## The longitudinal speed of sound of crystals of three elements: a search for a target value

Among 11 crystals of three elements, we look for a longitudinal speed of sound of 8.6 km/s. Anything within 0.2 km/s will do. The longitudinal speed of sound comes from PBE calculations in VASP, done for one candidate after another.

Each candidate's mean atomic mass is known in advance. The table gives it:

```
candidate	mean atomic mass (u)
HfPbO3 (cubic perovskite)	86.7
Pt2SiGe (P4/mmm)	122.7
TiNbMo2 (Heusler)	83.2
HfPtGe (half-Heusler)	148.7
AlCo2Mo (P4/mmm)	60.2
ScAlN2 (P3m1)	25.0
K2AgBi (Cmcm)	98.8
YInN2 (I4_1/amd)	57.9
Hg3TeS2 (I-4m2)	132.2
In4Sb3As (P-43m)	112.4
Zr3Si3N8 (R3)	33.6
```

Among crystals of three elements, a higher mean atomic mass mostly goes with a lower longitudinal speed of sound. This guides our choice.

Candidate one is AlCo2Mo, with a result of 6.9 km/s.

To bring the value up, the next candidate has a lower mean atomic mass: Zr3Si3N8 (33.6 u). The result is 7.0 km/s.

With the result below the target, the search moved to ScAlN2, whose mean atomic mass is lower at 25.0 u, and obtained 8.7 km/s.

So this is the crystal that matches the target of 8.6 km/s. The search ends.